The aim here is to find the share of Zn replaced by Mg at which ZnO (rock salt) has a mean nearest-neighbour distance of 2.1665 Å, to within 0.0020 Å. The runs were done with MACE-MPA-0 in MACE. Bear in mind that we can only look at 0, 25, 50, 75 and 100 %, since those are the settings for which runs can be done here.

The search begins at 75 %, which gives 2.1391 Å. Too low so far, and one point is not enough to choose a direction. The second run, at 50 %, gives 2.1495 Å. A straight line through the last two runs reaches the target at about 9 %. The nearest available setting is 0 %, which gives 2.1672 Å. The search is finished: the result lies within the tolerance, reached in three runs.